### Picking one of the crystals that contain phosphorus by its shear modulus

Among 8 crystals that contain phosphorus, which one comes to a shear modulus of 54 GPa, within 2 GPa? To find out, PBE calculations are run in Quantum ESPRESSO 7.5, one crystal at a time. For each candidate, the mean nearest-neighbour distance is already available from earlier work. The table lists them.

| candidate | structure | mean nearest-neighbour distance (Å) |
|---|---|---|
| K4Ag2AsP | Amm2 | 2.945 |
| Y4PS3 | Pm-3m | 2.781 |
| InBP2 | P-4m2 | 2.190 |
| GaP | wurtzite | 2.381 |
| CuGePF | P4/mmm | 2.232 |
| Al2GaInP4 | P-4m2 | 2.410 |
| AlGa2As2P | Imm2 | 2.423 |
| KPb2PCl2 | P-6m2 | 3.047 |

In previous results for crystals that contain phosphorus, the shear modulus is mostly lower when the mean nearest-neighbour distance is larger. That trend guides which candidate to try. Candidate 1 is K4Ag2AsP. The calculation gives 10 GPa. Too low, so a smaller mean nearest-neighbour distance is wanted next. InBP2, with 2.190 Å, gives 55 GPa. So this crystal meets the target 54 GPa, and no further candidates need to be checked.